# Biaxial strain in the (10-10) plane needed to reach a target minimum optical phonon frequency in CaZn2P2 (P-3m1)

At which biaxial strain in the (10-10) plane does the minimum optical phonon frequency of CaZn2P2 (P-3m1) reach 89.7 cm⁻¹, within 0.4 cm⁻¹? This is answered here by calculations with PBEsol in GPAW. Calculations are available only at the following settings: -3, -1.5, 0, +1.5 and +3 %.

We begin at 0 %, where the calculation gives 88.9 cm⁻¹.

Since the result is too low and a single run gives no direction, the next calculation is at -1.5 %. The result is 90.8 cm⁻¹. The search ends without a match. Settings -1.5 % and 0 % sit next to each other and their results enclose 89.7 cm⁻¹, yet both fall outside the tolerance. The best available choice is 0 %, giving 88.9 cm⁻¹, and a straight line between the two results would reach the target near -0.6 %.